The target is a shear modulus of 134.5 GPa, within 4.0 GPa. There are 12 crystals of space group C222 to choose from. Each is calculated in turn with PET-OMAD-S in UPET.

The volume per atom of every candidate is known from earlier calculations. We list them below.

| candidate | volume per atom (Å³) |
|---|---|
| TiTaSiC3 | 12.4 |
| WMo2Sn6 | 19.1 |
| Ti2NbVSi8 | 13.6 |
| Si10SnC | 18.8 |
| ZrHfTi2Si4Ge4 | 15.8 |
| HfMo2Si6 | 14.0 |
| ZrTiV2Si8 | 13.8 |
| Al4GaInP6 | 21.1 |
| Zn5TeSeS3 | 21.4 |
| Nb8CN5 | 11.8 |
| AlGa2In2Sb5 | 31.0 |
| ZnCd3P8 | 20.8 |

Among crystals of space group C222, a larger volume per atom mostly goes with a lower shear modulus. This follows from earlier results and guides the search.

HfMo2Si6 is the first candidate. It gives 119.3 GPa. The value falls short of the target. TiTaSiC3, whose volume per atom is smaller at 12.4 Å³, is calculated next. It gives 67.2 GPa. Against the rule of thumb, TiTaSiC3 gives a value further from the target. The volume per atom does not tell the whole story. We continue. Since the value is too low, we move to a smaller volume per atom. The candidate is Nb8CN5 (11.8 Å³), which gives 136.9 GPa. This is the crystal we were looking for. No more candidates are needed.